**Search of sheets that contain phosphorus by minimum direct gap**

We look for a crystal with a minimum direct gap of 1.8 eV, allowing 0.1 eV. There are 10 candidates, all sheets that contain phosphorus. The calculations use PBE+D3(BJ) in GPAW, one candidate at a time.

The mean nearest-neighbour distance of every candidate is known from earlier calculations. Here they are.

| candidate | form | mean nearest-neighbour distance (Å) |
|---|---|---|
| Hf2PS2Cl | 2 layers | 2.5328 |
| ZnCdP2S6 | single layer | 2.1633 |
| ZnAl2P2I2 | single layer | 2.4109 |
| In2PBr | single layer | 2.6644 |
| SiP2 | 2 layers | 2.2587 |
| ZrPI | 2 layers | 2.6974 |
| Bi2PICl2 | 2 layers | 2.7452 |
| Si3Ge3As2P4 | single layer | 2.3225 |
| B4PN3 | single layer | 1.5135 |
| AgSbP2Se6 | 2 layers | 2.3277 |

Earlier results for sheets that contain phosphorus help here. In these, the minimum direct gap is mostly smaller when the mean nearest-neighbour distance is larger.

The first candidate is In2PBr. Its minimum direct gap comes out as 0.9 eV. The value is too low. A smaller mean nearest-neighbour distance should help, so we try Si3Ge3As2P4 (2.3225 Å). It gives 1.8 eV. The result meets 1.8 eV. This is the crystal we sought, found after two runs.